### A screen of crystals that contain fluorine for a chosen minimum direct gap

The question was which of 10 crystals that contain fluorine had a minimum direct gap of 5.4 eV, within 0.1 eV. We calculated the minimum direct gap one candidate at a time, with LDA in FLEUR MaX-R8.1. A prior relaxation with PBEsol supplied the crystal structures.

The mean atomic mass did not need calculating. It was known for all candidates, as follows.

```json
[
  {"candidate": "Cs2AlAgF6 (Fm-3m)", "mean atomic mass (u)": 51.5},
  {"candidate": "LuOF (R-3m)", "mean atomic mass (u)": 70.0},
  {"candidate": "BaCaCl2F2 (R3m)", "mean atomic mass (u)": 47.7},
  {"candidate": "BiOF (R-3m)", "mean atomic mass (u)": 81.3},
  {"candidate": "ScF3 (R-3c)", "mean atomic mass (u)": 25.5},
  {"candidate": "BaIF (P4/nmm)", "mean atomic mass (u)": 94.4},
  {"candidate": "KCdF3 (cubic perovskite)", "mean atomic mass (u)": 41.7},
  {"candidate": "BaCaBr2F2 (R3m)", "mean atomic mass (u)": 62.5},
  {"candidate": "BaCaI2F2 (R3m)", "mean atomic mass (u)": 78.2},
  {"candidate": "CsF (CsCl type)", "mean atomic mass (u)": 76.0}
]
```

For crystals that contain fluorine, earlier data linked mean atomic mass and minimum direct gap. A higher mean atomic mass mostly came with a smaller minimum direct gap. That guided which candidate we tried.

First came LuOF. Its minimum direct gap was 5.0 eV.

The result was below the target. We chose BaCaBr2F2, whose mean atomic mass was lower at 62.5 u. It gave 4.4 eV.

Against the rule of thumb, BaCaBr2F2 took us further from the target. Clearly mean atomic mass was not the only factor. The search continued. With the result below the target, we try BaCaCl2F2, whose mean atomic mass of 47.7 u is lower. Its result is 5.4 eV.

This crystal met the target of 5.4 eV. The search ended.